### Screening lutetium-doped crystals by change in volume per atom

Using PBEsol in the unnamed code, I calculate the change in volume per atom of 10 lutetium-doped crystals one at a time until one gives 4.604 % within 0.100 %.

The distance to the site's neighbours of each candidate is known from earlier calculations and is listed below.

| candidate | crystal structure | defect | mean distance to neighbours (Å) |
|---|---|---|---|
| Sr3V2O8 | R-3m | Lu-doped, cell of 26 atoms | 2.62 |
| MoP | WC type | Lu-doped, cell of 36 atoms | 2.54 |
| BaLa2MnS5 | I4/mcm | Lu-doped, cell of 36 atoms | 2.88 |
| La2Mg17 | R-3m | Lu-doped, cell of 38 atoms | 3.72 |
| HfNb3O6 | R-3 | Lu-doped, cell of 40 atoms | 2.18 |
| VO2 | P4_2/mnm | Lu-doped, cell of 24 atoms | 2.14 |
| ZnSnP2 | I-42d | Lu-doped, cell of 40 atoms | 2.61 |
| YTaO4 | C2/c | Lu-doped, cell of 24 atoms | 2.32 |
| SrTiO3 | I4/mcm | Lu-doped, cell of 40 atoms | 2.65 |
| LaIr3Ge2 | P6/mmm | Lu-doped, cell of 36 atoms | 3.36 |

Earlier results for lutetium-doped crystals show that those with a larger distance to the site's neighbours mostly have a smaller change in volume per atom. I used this to choose among the candidates.

Lu-doped YTaO4 comes first, and its change in volume per atom is -0.773 %.

To bring the value up, I pick Lu-doped VO2, with a smaller distance to the site's neighbours (2.14 Å), and get 4.632 %.

So this crystal is the one I was looking for, found after two runs.